Which of 9 films that contain aluminium has a surface energy of 1.726 J/m², within 0.060 J/m²? This is answered by calculating the surface energy of one candidate at a time, with rigid-ion Morse in LAMMPS 22 Jul 2025. Previous calculations provide the mean nearest-neighbour distance of each candidate. They are summarised in the table below.

| candidate | crystal structure | film | mean nearest-neighbour distance (Å) |
|---|---|---|---|
| LiAlO2(001) | P4_12_12 | 14.1 Å | 1.7563 |
| Li5AlO4(010) | Pmmn | 12.8 Å | 1.8350 |
| CaAl2O4(010) | P2_1/m | 9.4 Å | 1.9167 |
| ScZnAlO4(11-20) | R3m | 6.4 Å | 1.8810 |
| Al4GeO8(001) | C2/m | 7.6 Å | 1.7506 |
| Al4SiO8(001) | C2/m | 22.3 Å | 1.7256 |
| Al2SiGeO7(010) | Cm | 11.8 Å | 1.6835 |
| ScAl3O6(10-10) | P-3m1 | 5.4 Å | 1.8088 |
| Sr3Al2O6(101) | I4/mmm | 11.0 Å | 2.0197 |

Among films that contain aluminium, earlier results suggest that the surface energy mostly falls as the mean nearest-neighbour distance rises. The search uses this to choose the next candidate. The search starts with LiAlO2(001), whose surface energy turns out to be 2.001 J/m². To bring the result down, the search picks a crystal with a larger mean nearest-neighbour distance: Li5AlO4(010) (1.8350 Å). It gives 1.024 J/m². The last result is too low, so a crystal with a smaller mean nearest-neighbour distance is next: ScAl3O6(10-10), whose mean nearest-neighbour distance is 1.8088 Å. It gives 1.828 J/m². The closest result in this search was 1.828 J/m², for ScAl3O6(10-10). According to the results and the rule used to choose candidates, the wanted crystal would need a mean nearest-neighbour distance between 1.8088 Å and 1.8350 Å. Among the candidates not yet tried, none lies in that range, so the search closes without a match.